The aim was to identify, among 13 crystals that contain silicon, a crystal whose mean nearest-neighbour distance equals 2.8621 Å to within 0.0300 Å. Calculations at the SCAN level were run with VASP for one candidate at a time. For all candidates, the mean atomic mass was known beforehand. The values are given below.

| candidate | mean atomic mass (u) |
|---|---|
| SiGeN2O (Cm) | 28.95 |
| PtRhSi (half-Heusler) | 108.69 |
| NiSi (P2_13) | 43.39 |
| WSi2 (P6_222) | 80.00 |
| NbSi2 (I4/mmm) | 49.69 |
| SiGeSn3 (Pm) | 91.37 |
| MoSi2 (I4/mmm) | 50.71 |
| Si4Ge2PbC3 (I-4m2) | 50.08 |
| SiPbBi2 (R3m) | 163.31 |
| TiTaSi2 (Pmmm) | 71.25 |
| SiGe5 (P2_1) | 65.21 |
| SiPbO4 (Cmmm) | 49.88 |
| SiC (zinc blende) | 20.05 |

Earlier results for crystals that contain silicon show that those with a higher mean atomic mass mostly have a larger mean nearest-neighbour distance. This is used to guide the choice of candidates.

For SiGeSn3, calculated first, the result was 2.5978 Å.

A result below the target was obtained, so PtRhSi was selected, having a higher mean atomic mass of 108.69 u. The calculation gave 2.4131 Å.

The result for PtRhSi moved away from the target, contrary to the rule of thumb. The mean atomic mass is therefore not the only factor, and the search was continued. Since the last result was too low, a candidate with a higher mean atomic mass was taken. For SiPbBi2 (163.31 u), 2.8474 Å was obtained.

The target of 2.8621 Å is thus met within the tolerance, and the search is concluded after three runs.